For La2Cu2SnPb (P-6m2) I looked for the biaxial strain in the (0001) plane that gives a mean nearest-neighbour distance of 2.8439 Å, accepting a deviation of up to 0.0030 Å. The calculations were done with PBEsol in VASP 6.6.1. For this check, calculations are possible at -1.6, -0.8, 0, +0.8 and +1.6 % only, and I cannot add intermediate settings.

The first run, at 0 %, gives 2.8684 Å. The value so far is too high. Since stretching a crystal usually moves its atoms apart, I moved to -0.8 %, which gave 2.8524 Å. From the last two runs, a linear estimate points to about -1.22 %, so I chose -1.6 % as the nearest available setting. It gives 2.8365 Å. I found no setting that works. -1.6 % and -0.8 % are adjacent settings whose results bracket 2.8439 Å, yet both miss it by more than the tolerance. The nearer one is -1.6 %, at 2.8365 Å. Linear interpolation puts the target at roughly -1.23 %.